Which biaxial strain in the (100) plane gives Zn2Be (Amm2) an in-plane stress of 0.82 GPa, within 0.20 GPa? Calculations with PBE, carried out in VASP, settle this. The accessible settings are limited to -1, -0.5, +0.5 and +1 %.

The search begins at -0.5 %, which yields -0.85 GPa.

The value so far is too low. It is known that more stretching needs more tensile stress. The next run therefore uses +0.5 %, which gives 0.80 GPa.

This meets the target of 0.82 GPa within the tolerance. Two runs were needed in total.